# Tuning the band gap of Ga3InSe3S (P3m1) by biaxial strain in the (0001) plane

Goal: the biaxial strain in the (0001) plane at which the band gap of Ga3InSe3S (P3m1) reaches 1.350 eV, within 0.030 eV. Calculations use r2SCAN+D3(BJ) in GPAW. Calculations can be done for -1, 0, +1 and +2 % and for no other settings.

The search starts at 0 %, which gives 1.119 eV. The value lies below the target. A second run at +2 % should show the direction. It gives 0.721 eV. The last two points on a straight line give about -1.2 % for the target. The run goes to -1 %, the nearest option, and gives 1.334 eV. The value is within the tolerance. The target was 1.350 eV. Runs made: three runs.